To find the volume per atom that gives ZrS (rock salt) a pressure of -0.2 GPa (within 0.6 GPa), I ran the unnamed code with r2SCAN+rVV10 at several settings. The calculations can only be done at 17.003, 17.364, 17.726 and 18.811 Å³, so those are the values to pick from.

First I tried 17.003 Å³. The result was 5.1 GPa.

The value so far is too high. We know that a smaller volume means a higher pressure. So I tried 17.364 Å³ next. It gives 2.1 GPa.

From the last two runs, a linear estimate gives roughly 17.64 Å³. So I ran 17.726 Å³, the nearest setting. That gave -0.5 GPa.

This lies within the tolerance of the target. The search took three runs.

For reference, this is the full list of runs in the order they were done.

| volume per atom (Å³) | pressure (GPa) |
|---|---|
| 17.003 | 5.1 |
| 17.364 | 2.1 |
| 17.726 | -0.5 |